We screen 9 crystals that contain tungsten for a density of states near the Fermi level of 0.868 states/eV per atom, within 0.010 states/eV per atom, calculating one candidate after another with HSE06 in the unnamed plane-wave code. The underlying structures come from a prior relaxation with r2SCAN. Each candidate's mean atomic mass is already available, as listed below.

| candidate | mean atomic mass (u) |
|---|---|
| TaW2Si6 (Fmmm) | 79.7 |
| V3W5 (Im-3m) | 134.0 |
| Ta2AlW (P4_2/mmc) | 143.2 |
| W2MoSi6 (Fmmm) | 70.2 |
| ZrHf2WN4 (P3m1) | 86.0 |
| NbW2Si6 (Fmmm) | 69.9 |
| Rh2W (Cmcm) | 129.9 |
| TiAlWMo (P4mm) | 88.7 |
| TaW2CN2 (Amm2) | 98.1 |

The choice is guided by earlier results for crystals that contain tungsten: where the mean atomic mass is higher, the density of states near the Fermi level is mostly higher as well. The search begins with TaW2Si6, at 0.216 states/eV per atom. Since the value falls short of the target, Ta2AlW follows, with a higher mean atomic mass (143.2 u) and a result of 0.864 states/eV per atom. At 0.864 states/eV per atom, Ta2AlW reaches the target of 0.868 states/eV per atom. In total, two runs were needed.